### Among crystals of space group P-4m2 that contain sulfur: which crystal has the band gap we need

Which of 12 crystals of space group P-4m2 that contain sulfur has a band gap of 1.07 eV, within 0.10 eV? We calculate the band gap with WC in FLEUR MaX-R8.1, one candidate at a time. The geometry of each crystal was relaxed earlier, using PBEsol. The table below gives the known mean atomic mass of each candidate.

| candidate | mean atomic mass (u) |
|---|---|
| MgZnS2 | 38.45 |
| Cd2SeS | 83.96 |
| HfWS4 | 81.76 |
| CdHgS2 | 94.28 |
| Zn2TeS | 72.60 |
| Cd2TeS | 96.12 |
| MgPbS2 | 73.91 |
| ZnBeS2 | 34.63 |
| ZnHgS2 | 82.52 |
| Hg2SeS | 128.05 |
| Zn2SeS | 60.45 |
| MgHgS2 | 72.25 |

We can lean on earlier results for crystals of space group P-4m2 that contain sulfur. In those, crystals with a higher mean atomic mass mostly had a smaller band gap. The choice follows this trend. First up is Hg2SeS, with a band gap of 0.00 eV. That is too low. So next we pick a crystal with a lower mean atomic mass: Cd2TeS, at 96.12 u. It gives 0.41 eV. A straight line through the last two results puts the target at a mean atomic mass of about 44.72 u. Of the crystals left, MgZnS2 comes nearest, at 38.45 u. It gives 2.52 eV. Draw a straight line through the last two results. It reaches the target near a mean atomic mass of 78.08 u. The closest remaining candidate is HfWS4 (81.76 u), and it gives 0.00 eV. From the last two results, a straight line points to a mean atomic mass of roughly 63.37 u. We take Zn2SeS, with 60.45 u, as the closest. It gives 1.51 eV. A linear estimate through the last two points gives a mean atomic mass of about 66.66 u. Among the remaining crystals, MgHgS2 is nearest (72.25 u). We get 1.05 eV. That is close enough to 1.07 eV. This crystal is the one we wanted.